Screening crystals of two elements for a target Debye temperature

Goal: find a crystal among 8 crystals of two elements with a Debye temperature of 343.1 K ± 20.0 K. Each candidate gets its own MACE-MPA-0 run in MACE.

Each candidate's mean atomic mass is already available. The list:

```
candidate	mean atomic mass (u)
La2As (I4/mmm)	117.6
Ni4N (P-43m)	49.8
Ti6C5 (C2/m)	31.6
CrIr (P4/mmm)	122.1
Co2Mo (cubic Laves)	71.3
CrAl5 (P6_322)	31.2
Si2C (I-4m2)	22.7
FeNi2 (CdI2 type)	57.7
```

Earlier results for crystals of two elements show that those with a higher mean atomic mass mostly have a lower Debye temperature. That guides which candidate to try. First candidate: Si2C. Its Debye temperature comes out at 703.6 K. Too high. Going to a higher mean atomic mass, I picked Co2Mo (71.3 u), which gives 442.8 K. The result is above the target, so the next candidate should have a higher mean atomic mass. La2As has 117.6 u and comes out at 234.9 K. Nothing found after three runs. The goal was 343.1 K, and the results point to a mean atomic mass somewhere between 71.3 u and 117.6 u. No candidate left to try sits in that range. The nearest value came from Co2Mo, with 442.8 K.